Calculations with r2SCAN+D3(BJ) in the unnamed plane-wave code are used to find the pressure that gives AuBiCl4 (Cmmm) a minimum direct gap of 1.264 eV, with a tolerance of 0.009 eV. Runs are available at 0, 1.5, 3 and 6 GPa and at no intermediate or further settings.

A first run at 3 GPa results in 1.383 eV. The value is above the target, and the direction of change is not yet known, so a second run is done at 6 GPa, giving 1.448 eV. Since the last step was in the wrong direction, 1.5 GPa on the other side is tried next. The result is 1.352 eV. The last step went in the right direction but not far enough, so the next run is at 0 GPa. It gives 1.269 eV. This is within the tolerance, so the search ends after four runs.

For reference, the runs described above are collected in the table below in the order in which they were made.

```
pressure (GPa)  minimum direct gap (eV)
3                                 1.383
6                                 1.448
1.5                               1.352
0                                 1.269
```